Matching a set elastic constant C12 within a group of crystals that contain tin

The task is to find a crystal among 9 crystals that contain tin whose elastic constant C12 is 6.38 GPa. A deviation of 1.00 GPa is allowed. We calculate one candidate after another with PET-OMAD-S+D3(BJ) in UPET. Earlier calculations give the mean nearest-neighbour distance of every candidate. These values are listed below.

| candidate | structure | mean nearest-neighbour distance (Å) |
|---|---|---|
| SiSnC2 | P6_3mc | 1.94 |
| Si5SnC6 | P31m | 1.89 |
| Si4SnC5 | P3m1 | 1.90 |
| Sn3N4 | P6_3/m | 2.02 |
| BaSnO3 | cubic perovskite | 2.22 |
| SrSnO3 | cubic perovskite | 2.18 |
| Si2SnC3 | P3m1 | 1.91 |
| Mg2SiSnN4 | I-4 | 1.87 |
| CsRbSn2Cl6 | P4/mmm | 2.94 |

The choice is guided by earlier results for crystals that contain tin. In those, the mean nearest-neighbour distance and the elastic constant C12 mostly move in opposite directions. A larger mean nearest-neighbour distance therefore points to a lower elastic constant C12.

We start with Sn3N4. The result is 110.34 GPa.

The result is above the target. The next candidate should have a larger mean nearest-neighbour distance. We take CsRbSn2Cl6, whose mean nearest-neighbour distance is 2.94 Å. It gives 6.96 GPa.

CsRbSn2Cl6 meets the target with 6.96 GPa. The search took two runs.